### Aluminium-doped crystals that contain oxygen screened for a target maximum gap near the Fermi level

We search 11 aluminium-doped crystals that contain oxygen for a maximum gap near the Fermi level of 3.28 eV, within 0.10 eV. Each candidate needs its own calculation. These use PBEsol in Quantum ESPRESSO 7.5. The table below lists the change in volume per atom of each candidate from earlier calculations.

```
candidate  crystal structure                      defect  change in volume (%)
SiGeO4                I4_1md  Al-doped, cell of 36 atoms                -0.335
Li2SiO3               Cmc2_1  Al-doped, cell of 36 atoms                 1.031
In2CdO4               spinel  Al-doped, cell of 28 atoms                -2.274
TiSiO4                 F-43m  Al-doped, cell of 24 atoms                -1.623
Si3GeO8                 P2/m  Al-doped, cell of 48 atoms                 0.911
Na2TiMoO6                 R3  Al-doped, cell of 40 atoms                -1.904
Sr2HfSnO6               I4/m  Al-doped, cell of 40 atoms                -1.752
MgZn7O8                 P3m1  Al-doped, cell of 48 atoms                -0.007
GeSnO4                  Cmmm  Al-doped, cell of 24 atoms                 0.026
ZrHfSi2O8              I-4m2  Al-doped, cell of 36 atoms                 1.163
ZnSiO3                   R32  Al-doped, cell of 40 atoms                 0.721
```

Earlier data on aluminium-doped crystals that contain oxygen help here. In these, the maximum gap near the Fermi level is mostly larger where the change in volume per atom is larger. This tells us which candidate to try.

We start with Al-doped GeSnO4. The result is 1.38 eV.

This is too low. So we pick a crystal with a larger change in volume per atom: Al-doped ZrHfSi2O8, with 1.163 %. It gives 4.67 eV.

Draw a straight line through the last two points. It meets the target at a change in volume per atom of about 0.683 %. We take Al-doped ZnSiO3, with 0.721 %, which gives 3.31 eV.

The result is close enough to the target. This crystal is the answer.